The task is to find which of 9 films with (001) faces has an ionisation energy of 4.73 eV, within 0.20 eV. The ionisation energy is calculated for one candidate at a time with WC in SIESTA. A prior relaxation with PBE provided the crystal structures for these calculations. Earlier calculations give the band gap of each candidate, listed below.

| candidate | crystal structure | film | band gap (eV) |
|---|---|---|---|
| SrCuO2(001) | Cmcm | 8.0 Å | 0.5 |
| K2Au2GeSe4(001) | Fddd | 11.8 Å | 1.5 |
| Na4SnS4(001) | P-42_1c | 10.5 Å | 2.1 |
| YN(001) | rock salt | 7.4 Å | 0.2 |
| In2WO6(001) | P4_2/mnm | 9.6 Å | 1.3 |
| TiO2(001) | P2_1/c | 10.0 Å | 2.7 |
| CrO2(001) | P4_2/mnm | 4.4 Å | 0.6 |
| Mg2ZnO3(001) | Immm | 9.1 Å | 1.5 |
| ZnSnO3(001) | C2/m | 7.6 Å | 1.6 |

The choice of candidate follows a trend from earlier results for films with (001) faces: where the band gap is larger, the ionisation energy is mostly higher as well. Calculation of YN(001) comes first and gives 2.92 eV. Too low. The next candidate, In2WO6(001), has a larger band gap of 1.3 eV and gives 4.81 eV. The result is close enough to the target, and the search stops at this crystal.